Matching a target minimum direct gap across crystals of space group Cm

This page follows a search among 10 crystals of space group Cm for a minimum direct gap of 0.7 eV, within 0.1 eV. Each candidate gets its own r2SCAN calculation in VASP. Previous calculations supply the volume per atom for all candidates. We list them here.

```
candidate      volume per atom (Å³)
SnPb2Te2Se                   32.629
La3LuO6                      15.527
HfIn4Si2GeO14                12.983
LuNb2AlO8                    13.363
Sn4Pb2Se5S                   28.054
MgZn2CdTe4                   31.400
CdHgS2                       25.822
AlIn4SbAs4                   28.576
AlGa5Sb4As2                  26.837
MgZn2CdS4                    21.702
```

Earlier results for crystals of space group Cm show that those with a larger volume per atom mostly have a smaller minimum direct gap. We use this to guide the choice.

First comes Sn4Pb2Se5S, with a result of 0.2 eV. Too low, so we pick CdHgS2, with a smaller volume per atom of 25.822 Å³, and get 0.6 eV. So this crystal is the one we look for, found after two runs.